The task: find one of 10 crystals that contain tin whose effective electron mass is 0.87 mₑ, within 0.02 mₑ. We calculate candidates one by one with PBEsol in VASP. Earlier work gives us the band gap for all candidates. The table collects them.

```
candidate     structure  band gap (eV)
CdSnTeS            P3m1           0.43
ZrSnSe4             I-4           0.82
ZrHfSn2O8          Pmm2           2.89
KLaZrSnO6       P-42_1m           2.89
Si4GeSn          C222_1           0.32
Li8SnPbO8          Amm2           1.86
Zr3Sn3N8           Imm2           1.00
Cs4HfSnCl12        R-3m           2.96
SiGeSn2Se4S4         C2           1.57
HfSn3O8              P2           2.23
```

Among crystals that contain tin, a larger band gap mostly goes with a larger effective electron mass, as earlier results show. This guides our next pick. We start with SiGeSn2Se4S4. The result is 0.28 mₑ. Too low. Cs4HfSnCl12 has a larger band gap, 2.96 eV. Its result is 0.92 mₑ. Too high. ZrHfSn2O8 has a smaller band gap, 2.89 eV. Its result is 0.88 mₑ. This is within the tolerance of the target, and the search stops after three runs.